## A target band gap among crystals that contain lithium

The target is a band gap of 1.4 eV, within 0.1 eV, and the candidates are 12 crystals that contain lithium. Calculations with PBE in FLEUR are run for one of them at a time. The following table shows the mean atomic mass, which is known for every candidate.

```
candidate  structure  mean atomic mass (u)
LiAgGe2B2      P-3m1                    47
LiH        rock salt                     4
LiBr       NiAs type                    43
LiCo3C         Pm-3m                    39
Li6BiAs       P4/mmm                    41
Li2TaAsO6        R-3                    37
Li5CuSO2      P4/mmm                    18
NaLiV2O4       P-3m1                    24
LiAg4Cl5        C2/m                    62
LiPt         WC type                   101
LiAsO2          R-3m                    28
LiBe2GePb     P4/nmm                    61
```

For crystals that contain lithium, earlier results suggest that where the mean atomic mass is higher, the band gap is mostly smaller. That points us toward the next candidate.

The search begins with Li2TaAsO6, whose band gap turns out to be 2.7 eV.

That is too high, so we turn to a crystal with a higher mean atomic mass: LiAg4Cl5, whose mean atomic mass is 62 u. It gives 1.4 eV.

The search is complete after two runs, since this crystal meets the requirement.